Among 15 crystals of space group R3m that contain nitrogen, we look for one whose elastic constant C33 comes to 87.07 GPa, with a tolerance of 10.00 GPa. We compute the elastic constant C33 candidate by candidate, using PET-OMat-S in UPET 0.3.1.

Earlier calculations supply the formation energy for all candidates, and I list them here.

```
candidate   formation energy (eV/atom)
Zr2Hf3CN4                      −1.6789
Ga4Sb2PN                        0.0266
Sc4AlIn2N7                     −1.1674
InB4PN4                        −0.2322
Al4PN3                         −1.0097
Hf2Nb2N3                       −1.0977
Al3CoN                         −0.1624
AlCuBrN                         0.0251
Hf2Nb2RuN5                     −1.0206
In4Sb2PN                        0.1280
Al4Sb2PN                       −0.1680
NbSiCN                         −0.2024
GaAlN2                         −0.9750
Hf2Ti2NbN5                     −1.6116
Y2Sc4GaN7                      −1.5866
```

Among crystals of space group R3m that contain nitrogen, a higher formation energy mostly goes with a lower elastic constant C33, according to earlier results. This guides which candidate I pick next.

We begin the search with Zr2Hf3CN4. Its elastic constant C33 comes out as 398.41 GPa.

This is above the target, so we pick a crystal with a higher formation energy next: InB4PN4, with a formation energy of −0.2322 eV/atom. It gives 251.85 GPa.

With the result above the target, we turn to a higher formation energy. The candidate In4Sb2PN has a formation energy of 0.1280 eV/atom and gives 93.00 GPa.

The result falls within the tolerance, so this is the crystal the search is after.